This entry follows a search among 11 crystals that contain indium for a band gap of 1.48 eV, to within 0.03 eV. Each candidate was calculated in turn with MGGAC in VASP 6.6.1. The geometries used here come from an earlier relaxation with r2SCAN, not with the method that produced the tabulated values. The table below gives the mean atomic mass of each candidate, which is known beforehand.

```
candidate      structure  mean atomic mass (u)
InBi         zinc blende                161.90
AlIn3P4            P-43m                 61.92
Al2Ga2InN5          Imm2                 37.83
Al2GaInP4           Amm2                 45.30
Al2Ga2InAs5         Imm2                 68.28
Al4InSb4P            I-4                 74.08
Al5InAs6            P3m1                 58.27
Al5InSb6            P3m1                 81.69
Al2Ga2InP5          Imm2                 46.31
In3AsP2             Imm2                 80.22
Al5InP6             P3m1                 36.30
```

For crystals that contain indium, previous calculations suggest a simple rule: where the mean atomic mass is higher, the band gap is mostly smaller. The next candidate is picked accordingly. First in line is Al2Ga2InP5. Its band gap is 2.16 eV. Too high, so we looked for a higher mean atomic mass. The choice is Al5InSb6, whose mean atomic mass is 81.69 u, and the result is 1.50 eV. That settles it. This crystal is the one looked for, after two runs in total.